To find which of 10 crystals that contain hafnium reaches a maximum zone-centre phonon frequency without LO shift of 568 cm⁻¹ within 10 cm⁻¹, the candidates are calculated one by one with PET-MAD-S 1.6+D3(BJ) in UPET 0.3.1. The table below lists the mean nearest-neighbour distance of each candidate, taken from earlier calculations.

| candidate | structure | mean nearest-neighbour distance (Å) |
|---|---|---|
| HfPtSe4 | C2/m | 2.5691 |
| HfPtSi | half-Heusler | 2.6159 |
| HfSnI8 | P2 | 2.7772 |
| HfPtS4 | C2/m | 2.4385 |
| ZrHfF8 | C222 | 2.1036 |
| HfNF | half-Heusler | 2.2189 |
| HfTiCl8 | P2 | 2.3146 |
| HfGeSeS3 | P3m1 | 2.5006 |
| NaLiHfMoO6 | R3 | 1.9603 |
| HfSn3SeS7 | P3m1 | 2.5732 |

For crystals that contain hafnium, earlier results indicate that a larger mean nearest-neighbour distance usually comes with a lower maximum zone-centre phonon frequency without LO shift. The search uses this as a guide. A first calculation for HfSnI8 yields 192 cm⁻¹. Too low a result points to a smaller mean nearest-neighbour distance, and HfTiCl8, at 2.3146 Å, is calculated next, yielding 449 cm⁻¹. A straight line through the last two results puts the target at a mean nearest-neighbour distance of about 2.1004 Å. Of the candidates left, ZrHfF8 comes nearest at 2.1036 Å, and it gives 570 cm⁻¹. Here the tolerance is met, and this crystal is the one that was looked for.